The aim was to find the pressure at which the density of AlGa (P4/mmm) reached 5.00 g/cm³, within 0.02 g/cm³. This was done with MACE-MPA-0 calculations in MACE. Only the settings 0, 2, 4, 6 and 8 GPa were available for the runs.

Starting at 0 GPa, the first result was 4.66 g/cm³. Because pressure raises the density, and the value obtained so far was too low, the appropriate next setting was 4 GPa. It gave 4.90 g/cm³.

A linear estimate from the last two runs put the target at about 5.7 GPa, so the next run was made at the nearest available setting, 6 GPa. It gave 5.00 g/cm³. This was within the tolerance, and the search ended there.

The table below collects every run from this section, in the order in which they were performed.

| pressure (GPa) | density (g/cm³) |
|---|---|
| 0 | 4.66 |
| 4 | 4.90 |
| 6 | 5.00 |